We search 12 crystals of space group C2/m for a volume per atom of 26.5 Å³, allowing 0.8 Å³. The volume per atom of each candidate is computed separately with PBE in VASP 6.6.1. The mean atomic masses of the candidates, known in advance, are:

| candidate | mean atomic mass (u) |
|---|---|
| PtMoPb2Cl12 | 70.7 |
| ZrTa4C5 | 87.5 |
| Sb4Te3Se3 | 110.7 |
| ZrTi2MoGe4 | 71.7 |
| V2PtP2Br2 | 74.1 |
| CrPtO2 | 69.8 |
| TbMn2Al9Fe | 43.7 |
| V3MnP3 | 43.0 |
| ZrTi3N4 | 36.4 |
| Er4NiBiSb8 | 136.5 |
| SiGe4SnN8 | 39.2 |
| NaLaSn2O6 | 49.5 |

Earlier results for crystals of space group C2/m show that those with a higher mean atomic mass mostly have a larger volume per atom. This guides the choice of candidates.

Starting with ZrTa4C5, we obtain 11.5 Å³. Too low. The next choice is Er4NiBiSb8, whose mean atomic mass of 136.5 u is higher, and its result is 26.3 Å³. With this, the crystal that was looked for is found.